Using VASP 6.6.1 and LDA, the longitudinal speed of sound of 17 crystals of space group Imm2 is calculated one candidate at a time until a value of 9.349 km/s within 0.100 km/s is found. The table below lists the known mean atomic mass of each candidate.

```
candidate,mean atomic mass (u)
TaNbAs2,105.9
Ga3As2P,65.0
Al4GaAs5,55.2
Ga3SbAsP,72.8
GaIn2P3,65.4
Al3PN2,23.3
In2BAsP2,62.9
B3SbAsP,43.3
ZnHg2Te3,141.6
Al2Ga2InAs5,68.3
YScInN3,48.5
Al4GaP5,33.3
Al2Ga2InP5,46.3
Si4GeSn5,77.9
Al3SbAsP,51.4
TaNbN2,75.5
Al3As2P,43.6
```

Among crystals of space group Imm2, a higher mean atomic mass has mostly gone with a lower longitudinal speed of sound in earlier results. The choice of candidate is guided by this.

The longitudinal speed of sound of B3SbAsP, taken first, comes out as 7.633 km/s. With the result too low, Al3PN2 is calculated next, as its mean atomic mass of 23.3 u is lower. The value obtained is 9.300 km/s. A value of 9.300 km/s is obtained for Al3PN2, within the tolerance of the target, and the search is ended.